The uniaxial stress of Si3Sn3N8 (Pm) as a function of strain along [001] under uniaxial stress

This search seeks the strain along [001] under uniaxial stress for which Si3Sn3N8 (Pm) has a uniaxial stress of -1.12 GPa, with a tolerance of 0.20 GPa. Each run is a PET-OMat-S calculation performed in UPET. Within this study, a crystal can be evaluated at -1.6, -0.8, +0.8 and +1.6 % only.

The search begins at +0.8 %, where the result is 0.97 GPa. So far the value is too high. It is known that more stretching needs more tensile stress. The search therefore moves to -0.8 %, and the result is -1.17 GPa. With this result inside the tolerance, the search is complete after two runs. Interpolated between the runs, the setting that gives exactly -1.12 GPa lies near -0.763 %.